**Search of crystals of space group I4mm that contain oxygen for a target density**

Objective: identify which of 10 crystals of space group I4mm that contain oxygen has a density of 5.447 g/cm³, within 0.100 g/cm³. The density is calculated with PBE in VASP, one candidate at a time.

The mean atomic mass of each candidate is already known and is listed below.

```
candidate  mean atomic mass (u)
ZrTiGe2O6                  38.0
ZnSnO2                     54.0
YTlPdO4                    66.2
InBiSeO2                   87.0
SrCaRuO4                   41.8
CuSnO2                     53.6
CaYScO4                    34.0
LaYCdO4                    57.7
WMo2TeO12                  43.5
Fe2NiNO                    40.1
```

Within crystals of space group I4mm that contain oxygen, earlier results link a higher mean atomic mass to a higher density in most cases. The selection relies on this. First run: InBiSeO2, giving 7.936 g/cm³. To bring the value down, a crystal with a lower mean atomic mass is taken: LaYCdO4, at 57.7 u. Its result is 6.176 g/cm³. Joining the last two results by a straight line gives a mean atomic mass of roughly 45.6 u for the target. The closest candidate left is WMo2TeO12, with 43.5 u. It gives 5.137 g/cm³. From a straight line through the two latest results, the target corresponds to a mean atomic mass of about 47.7 u. The next candidate is CuSnO2, at 53.6 u, with a result of 5.502 g/cm³. The target of 5.447 g/cm³ is met by this crystal, and the search stops here.